Adjusting the share of P replaced by As to reach a set volume per atom in Ni2P (P-62m)

We sought the share of P replaced by As at which the volume per atom of Ni2P (P-62m) reaches 12.7 Å³ to within 0.1 Å³, using PW91 calculations in VASP 6.6.1. Runs are available at 0, 33.3, 66.7 and 100 % and at no other settings.

An initial calculation at 66.7 % returned 12.3 Å³.

With the value too low and only one run available, the direction was uncertain, so a second calculation was carried out at 100 %. It gave 12.7 Å³. The result is within the tolerance, and no further runs were needed. In total the search took two runs.